Calculations in Quantum ESPRESSO with PBE are used here. They should find the thickness of a film with (10-10) faces at which ZnS (P6_3mc) reaches a minimum direct gap of 2.13 eV, within 0.02 eV. Only a limited set of settings is available. It consists of 6.7, 10, 13.3 and 16.7 Å.

At 10 Å, the first run gives 1.92 eV. That is too low. One run does not show which way to go. So a second run follows at 16.7 Å. It gives 1.83 eV. That step went the wrong way. So 6.7 Å, on the other side, comes next. It gives 2.14 eV. It meets the tolerance. In total the search took three runs.